Our goal is an electronic permittivity of 2.78, within 0.30, among 10 crystals of three elements. We run PBEsol in VASP on one candidate at a time. Earlier calculations give the band gap for each of the candidates, as listed below.

```
candidate,structure,band gap (eV)
Al2InF9,P-3m1,5.39
TiSiO4,Cc,4.09
Mg3ZnO4,Cmmm,3.32
ZrIrSb,half-Heusler,1.43
Na3LiCl4,P-43m,4.94
Si2GeN4,I-42d,3.26
Li3PO4,I-42m,5.93
NaTaO2,P6_3/mmc,1.35
Al3As2P,P3m1,1.26
LaYS3,P3m1,2.04
```

Among crystals of three elements, a larger band gap mostly goes with a lower electronic permittivity, according to earlier results. That helps us decide which candidate to try.

The first candidate is ZrIrSb, and its electronic permittivity comes out as 15.89. We are above the target. The next crystal, Li3PO4, has a larger band gap (5.93 eV) and gives 2.59. This is the one we were looking for, found after two runs.